This search asks at which biaxial strain in the (001) plane PdPb2 (I4/mcm) reaches a volume per atom of 22.818 Å³, within 0.020 Å³. GPAW with PBEsol supplies the values. The available runs use -1, -0.5, 0, +0.5 and +1 %, and nothing lies in between.

Starting at -0.5 %, we find 22.712 Å³. At this point the value is too low. The next run uses +0.5 %, because stretching a crystal usually gives it more volume, and it gives 22.953 Å³.

Drawing a straight line through the last two results, we expect the target at about -0.06 %. The closest setting we can use is 0 %, which yields 22.830 Å³. The search ends here, since the result matches 22.818 Å³ within the tolerance.